Selecting from crystals that contain aluminium by formation energy

To find a crystal among 15 crystals that contain aluminium with a formation energy of -1.04 eV/atom, within 0.05 eV/atom, the candidates were calculated one by one with PBEsol, using Quantum ESPRESSO 7.5. The table below gives the mean atomic mass of every candidate, which was known beforehand.

| candidate | structure | mean atomic mass (u) |
|---|---|---|
| AlIn3Sb2P2 | Pmm2 | 84.61 |
| Al2PbC2 | P-3m1 | 57.04 |
| AlInAsP | I2_12_12_1 | 61.92 |
| AlGa2In3Sb6 | P3m1 | 103.45 |
| Al2GaPN4 | I-42m | 26.34 |
| AlIn2AsP2 | Imm2 | 65.58 |
| AlCo4Ni2Pt | R-3m | 71.90 |
| Zr2AlInN4 | Cmmm | 47.53 |
| AlGa3Sb4 | Cm | 90.40 |
| AlGa2InAs4 | Pm | 72.62 |
| La6ZnAlC2 | P4/mmm | 94.98 |
| Sc2AlInN4 | P2/m | 35.97 |
| ScAlAs2 | P3m1 | 55.45 |
| TiAlN2 | P-4m2 | 25.72 |
| Nb3AlC2N2 | Cm | 44.72 |

For crystals that contain aluminium, a higher mean atomic mass had mostly coincided with a higher formation energy in earlier results, so candidates were selected with this in mind.

Starting with AlCo4Ni2Pt, the formation energy was found to be -0.01 eV/atom. To bring the value down, the search moved to a lower mean atomic mass: TiAlN2, with 25.72 u, gave -1.31 eV/atom. A straight line through the last two results gave about 35.31 u for the mean atomic mass at the target. The candidate left closest to this was Sc2AlInN4, at 35.97 u, and it gave -1.26 eV/atom. As the result lay below the target, Zr2AlInN4 was taken next for its higher mean atomic mass of 47.53 u, and it gave -1.05 eV/atom. This crystal met the target within the tolerance, which concluded the search after four runs.